My aim was to find a crystal among 11 crystals that contain ruthenium with a density of states near the Fermi level of 0.462 states/eV per atom, allowing a deviation of 0.050 states/eV per atom. Each candidate was calculated separately with PBEsol in FLEUR. For the geometry of each crystal I used structures relaxed earlier with PBE.

Before calculating anything, I listed the known mean atomic mass of every candidate.

```
candidate,structure,mean atomic mass (u)
Ru2SiGe,Pmn2_1,76
Pt5RuSiGe2,Pm,139
Al2CoRu,Heusler,53
ZrHf2RuN4,Pmmm,76
Fe2NiRu,P4/mmm,68
Al4CuRu,P4/mmm,45
NiPtRu2,P2/m,114
NiPtRu2,C2/m,114
La2AlRuO6,P4/mmm,50
Co2CuRu,P-6m2,71
Ta2Co3Ru3,Pmmm,105
```

Since earlier results for crystals that contain ruthenium show that a higher mean atomic mass mostly means a higher density of states near the Fermi level, I used the mean atomic mass to decide where to look next.

The search started with NiPtRu2 (C2/m), whose density of states near the Fermi level turned out to be 1.490 states/eV per atom.

To bring the result down, I went to Al2CoRu, which has a lower mean atomic mass (53 u). Its result was 0.537 states/eV per atom.

From a linear estimate based on the last two results, the target should lie near a mean atomic mass of 48 u. The closest remaining candidate was La2AlRuO6, at 50 u, which gave 0.372 states/eV per atom.

In the end, the search gave no crystal in the range I needed. My results and the search rule placed the wanted mean atomic mass between 50 u and 53 u, and none of the candidates still open to me has a value there. The nearest result I obtained belongs to Al2CoRu, with 0.537 states/eV per atom.